The task for Si3N4 (I-43d) is to find the pressure that brings its lattice parameter a to 6.4094 Å, within 0.0030 Å, using PBEsol calculations in Quantum ESPRESSO 7.5. Only 0, 2, 4, 6 and 8 GPa are available as settings for the runs.

The search starts at 4 GPa, which gives 6.4253 Å. Current result is too high, and pressure usually shortens the lattice parameters. That points to 8 GPa, which comes out at 6.3949 Å. Fitting a straight line to the last pair of runs points to about 6.1 GPa. At 6 GPa, the nearest setting on offer, the result is 6.4100 Å. Close enough to 6.4094 Å. Done after three runs.